The task is to find, among 10 crystals that contain hydrogen, one whose band gap equals 4.13 eV to within 0.20 eV. Candidates are calculated one after another with PBEsol, using the unnamed plane-wave code.

As a guide, the following table gives the mean atomic mass of each crystal, already known.

```
candidate,structure,mean atomic mass (u)
SrHI,P4/nmm,71.8
BeH2,Ibam,3.7
TiH2,I4/mmm,16.6
CaH2O2,P-3m1,14.8
AlOOH,Pmn2_1,15.0
RbOH,P2_1/m,34.2
KB3H8,Cmcm,6.6
LiH,zinc blende,4.0
GeH2,I4/mmm,24.9
NaHI,P4/nmm,50.3
```

Among crystals that contain hydrogen, previous calculations indicate that a higher mean atomic mass usually goes with a smaller band gap. This trend informs which candidate to examine next. The first calculation, for KB3H8, yields 5.47 eV. Too high, then. Moving to a higher mean atomic mass leads to TiH2 (16.6 u), for which the calculation returns 0.00 eV. Too low, then. Moving to a lower mean atomic mass leads to CaH2O2 (14.8 u), for which the calculation returns 4.10 eV. The result identifies this crystal as the one sought, which concludes the search.